Target: a mean nearest-neighbour distance of 2.49 Å, with a tolerance of 0.04 Å, from a pool of 14 crystals that contain tin. We calculate candidates one by one with vdW-DF-cx in SIESTA 5.4.2. Here is the mean atomic mass of every candidate, which we know beforehand.

| candidate | mean atomic mass (u) |
|---|---|
| SnS2 (R-3m) | 61 |
| Ru4Ge3Sn (R3) | 93 |
| GeSn (zinc blende) | 96 |
| MgCdGeSnO6 (R3) | 42 |
| Na2HfSnO4 (Cm) | 51 |
| Sn3N4 (Fd-3m) | 59 |
| SnI4 (P2/c) | 125 |
| BeSnS2 (P4mm) | 48 |
| Si3Sn (P-4m2) | 51 |
| CsSnCl3 (cubic perovskite) | 72 |
| SiGeSn2 (C2/m) | 85 |
| SnTe (Pnma) | 123 |
| SnTeSe (P6_3mc) | 108 |
| MgSnN2 (I-42d) | 43 |

For crystals that contain tin, earlier results point to a pattern: when the mean atomic mass is higher, the mean nearest-neighbour distance is mostly larger as well. We choose candidates with that in mind.

Starting with SnI4, we get 2.89 Å.

Since that is too high, we choose Ru4Ge3Sn, with a lower mean atomic mass of 93 u, and obtain 2.51 Å.

That is close enough to 2.49 Å. This crystal is the answer, and the search took two runs.